**Finding the pressure that gives W3MoS8 (P-6m2) a chosen lattice parameter a**

This section determines the pressure that brings the lattice parameter a of W3MoS8 (P-6m2) to 3.167 Å within 0.004 Å. The calculations use GFN1-xTB in tblite. Our calculations admit no settings other than 0, 2, 4 and 8 GPa.

The first run, at 8 GPa, gives 3.131 Å. The value so far is too low. Since pressure usually shortens the lattice parameters, the next run moves to 4 GPa, which gives 3.168 Å.

The result is close enough to the target of 3.167 Å, so no further run is needed. The runs, interpolated, give 3.167 Å exactly at about 4.11 GPa.